Sheets that contain tin with a given ionisation energy

The search seeks, among 9 sheets that contain tin, one with an ionisation energy of 4.74 eV to within 0.05 eV, calculating each candidate in turn with HSE06@PBE in GPAW. Structural relaxation preceded the calculations and was done with rev-vdW-DF2.

Earlier calculations provide the band gap for every candidate, as shown below.

| candidate | form | band gap (eV) |
|---|---|---|
| SnBiSbTe4 | 2 layers | 0.7 |
| PtSn3Se8 | 2 layers | 1.3 |
| MoSnO5 | 2 layers | 4.1 |
| GeSnSe2 | 4 layers | 1.0 |
| PtSnP2Se6 | 2 layers | 1.3 |
| CdSnP2S6 | single layer | 2.6 |
| SnSb2Te4 | parallel, Te over Sb | 0.6 |
| GeSnBi4Te8 | single layer | 1.0 |
| PtSnSe4 | single layer | 1.8 |

The choice is guided by earlier results for sheets that contain tin, in which the ionisation energy is mostly higher where the band gap is larger. Calculation begins with SnBiSbTe4, whose ionisation energy is 4.86 eV. Too high, so the search turns to a smaller band gap, choosing SnSb2Te4 (0.6 eV), which gives 4.74 eV. It is thus the crystal sought, found after two runs.